# Solving for strain along [010] under uniaxial stress at a prescribed uniaxial stress of CoNi2Si6 (Immm)

We seek the strain along [010] under uniaxial stress that brings the uniaxial stress of CoNi2Si6 (Immm) to 1.972 GPa, within 0.400 GPa, using PET-MAD-S 1.6 calculations in UPET 0.3.1. The admissible settings are -2, -1, +1 and +2 %, and no others.

The first run is at +2 % and gives 3.342 GPa.
It is known that more stretching needs more tensile stress. With the value too high, the search moves to +1 %, which gives 1.753 GPa.
That meets the target of 1.972 GPa within the tolerance, so no further run is needed.